Which of 9 crystals of space group Pm-3m has a Debye temperature of 609.56 K, within 10.00 K? The Debye temperature is calculated with rigid-ion Morse in LAMMPS, one candidate at a time. For each candidate, the volume per atom is already available from earlier work. The table lists them.

```
candidate    volume per atom (Å³)
SrMg3O4                     11.98
BaMg3O4                     13.31
Ca3ZnO4                     12.81
Sr3ZnO4                     15.65
ZnNi3O4                      9.16
Ba3MgO4                     18.89
Ba7CaSn8O24                 13.90
CaZn3O4                     10.61
Mg3ZnO4                      9.41
```

The choice is guided by a trend seen earlier for crystals of space group Pm-3m. Those with a larger volume per atom mostly show a lower Debye temperature. The first candidate is Mg3ZnO4, with a Debye temperature of 753.97 K. Above the target. Next is Ca3ZnO4, with a volume per atom of 12.81 Å³, which is larger. The calculation gives 591.11 K. From the last two results, a straight line meets the target at a volume per atom of roughly 12.42 Å³. Among those left, SrMg3O4 is nearest with 11.98 Å³, and its result is 611.74 K. Since this lies within the tolerance, the search ends with this crystal.